### Finding the pressure at which YTaO4 (P-4m2) attains a chosen lattice parameter a

Using r2SCAN+SOC in the unnamed plane-wave code, I searched for the pressure at which the calculated lattice parameter a of YTaO4 (P-4m2) equals 3.523 Å to within 0.002 Å. Calculations can be carried out only at the following settings: 0, 3, 6 and 9 GPa.

The initial calculation at 0 GPa resulted in 3.562 Å. Given that pressure usually shortens the lattice parameters, and that the value so far was too high, the appropriate next setting was 3 GPa. At this setting I found 3.549 Å. A linear estimate from the last two runs places the target near 9.0 GPa. I therefore ran at 9 GPa, the closest setting available, and obtained 3.524 Å. With this value inside the tolerance, I stopped the search after three runs in total.